The question is which of 15 crystals of space group R-3m has a band gap of 3.49 eV, within 0.10 eV. The band gap is calculated for one candidate at a time with LDA in GPAW 26.7.0. The atomic positions and cell shapes were taken from a prior PBEsol relaxation. As a guide, the mean atomic mass of all candidates is listed here.

| candidate | mean atomic mass (u) |
|---|---|
| GaSb | 96 |
| Zn3PtSiS2 | 69 |
| KCoO2 | 33 |
| CoRu | 80 |
| MnFe3 | 56 |
| K2CdSe2O6 | 40 |
| CoCu | 61 |
| Ni2SeO | 53 |
| RbTlO2 | 80 |
| Cs2CdTe2O6 | 66 |
| ZnSiN2 | 30 |
| LiInO2 | 38 |
| Rb2CdSe2O6 | 49 |
| Mg2AlGa3O8 | 29 |
| HfNbC2 | 74 |

In crystals of space group R-3m, the mean atomic mass and band gap have tended to move in opposite directions in earlier results: a higher mean atomic mass mostly means a smaller band gap. That guides the search. Starting with ZnSiN2, the calculated band gap is 2.15 eV. Too low, so the next choice is Mg2AlGa3O8, whose mean atomic mass is lower at 29 u. The result is 3.46 eV. With this result the crystal counts as a match for 3.49 eV, and no further candidates need to be checked.